# Ionisation energy among films with (0001) faces

We have 11 films with (0001) faces. We want one whose ionisation energy is 6.69 eV, give or take 0.10 eV. Candidates are calculated one by one with HSE06 in VASP. Before these calculations, each crystal structure had been relaxed with PBEsol.

We start from known values. Earlier calculations give the band gap listed here for each candidate.

```
candidate         crystal structure                               film  band gap (eV)
In2O3(0001)                    R-3c                              7.2 Å            3.1
Nd2O3(0001)                   P-3m1                              6.0 Å            4.0
GeO2(0001)                   P3_221                              7.6 Å            4.4
LaCl3(0001)                  P6_3/m                              6.5 Å            5.4
Al2O3(0001)                    R-3c                             13.0 Å            6.5
Ba9GaIn2N9(0001)                  –             8 Å, In at the surface            1.4
Si3N4(0001)                  P6_3/m                              5.8 Å            3.6
GdCl3(0001)                  P6_3/m                              8.1 Å            6.3
Ge4Br(0001)                       –  13 Å, H-capped, Br at the surface            0.8
Sn3N4(0001)                  P6_3/m                              6.9 Å            0.9
Ge3N4(0001)                       –              8 Å, N at the surface            2.0
```

For films with (0001) faces, earlier results link band gap and ionisation energy. Where the band gap is larger, the ionisation energy is mostly higher too. That steers the search.

Our first choice is In2O3(0001). The calculation gives 7.80 eV. That is too high. So we pick a crystal with a smaller band gap: Ge3N4(0001), whose band gap is 2.0 eV. It gives 6.75 eV. This is the crystal we were looking for.